Search over thickness of a film with (101) faces for a target density of states near the Fermi level in TiAl (P4/mmm)

At which thickness of a film with (101) faces does the density of states near the Fermi level of TiAl (P4/mmm) come to 1.21 states/eV per atom, within 0.02 states/eV per atom? The question was answered with LDA calculations carried out in CP2K 2026.2. Each structure entered these calculations after a prior relaxation with r2SCAN. Runs are available at 4.6, 6.9, 9.2 and 11.5 Å and at no other settings, which means the setting in question can only be one of these.

The initial run is made at 6.9 Å and gives 1.27 states/eV per atom.

This is too high, and since one run alone does not show which way to go, a second run is made at 4.6 Å, giving 1.62 states/eV per atom.

The change took the value further from the target, so the next setting, 9.2 Å, lies on the other side. It gives 1.25 states/eV per atom.

The result moved toward the target without reaching it, so the search goes on to 11.5 Å, where the value is 1.21 states/eV per atom.

The result is within the tolerance of the target, which concludes the search.

Each run mentioned above appears in the table that follows, listed in the sequence in which it was made.

| thickness (Å) | DOS within 0.2 eV of the Fermi level (states/eV per atom) |
|---|---|
| 6.9 | 1.27 |
| 4.6 | 1.62 |
| 9.2 | 1.25 |
| 11.5 | 1.21 |